I looked for a work function of 3.182 eV, within 0.070 eV, among 10 films with (0001) faces. Each candidate was calculated in turn, using PBEsol in Quantum ESPRESSO 7.5. These are the mean nearest-neighbour distances from earlier calculations, one per candidate.

| candidate | crystal structure | film | mean nearest-neighbour distance (Å) |
|---|---|---|---|
| NbSi2(0001) | P6_422 | 8.8 Å | 2.5621 |
| Al3Cu2(0001) | P-3m1 | 5.0 Å | 2.4861 |
| Pd(0001) | hcp | 9.1 Å | 2.7248 |
| ScCd3(0001) | P6_3/mmc | 4.8 Å | 2.9330 |
| Cu(0001) | hcp | 6.2 Å | 2.5072 |
| PtIr3(0001) | P6_3/mmc | 6.7 Å | 2.6916 |
| Ge(0001) | P6_3/mmc | 17.4 Å | 2.8691 |
| BaPb3(0001) | R-3m | 22.9 Å | 3.3573 |
| Sc(0001) | hcp | 10.2 Å | 3.1105 |
| WSi2(0001) | P6_222 | 11.0 Å | 2.4965 |

I chose by mean nearest-neighbour distance. In earlier results for films with (0001) faces, crystals with a larger mean nearest-neighbour distance mostly have a smaller work function.

The first run was for Pd(0001). It gave a work function of 5.390 eV. The value was too high, so the next candidate needed a larger mean nearest-neighbour distance. BaPb3(0001) has 3.3573 Å. Its result was 3.179 eV. This one fits, so I stopped here.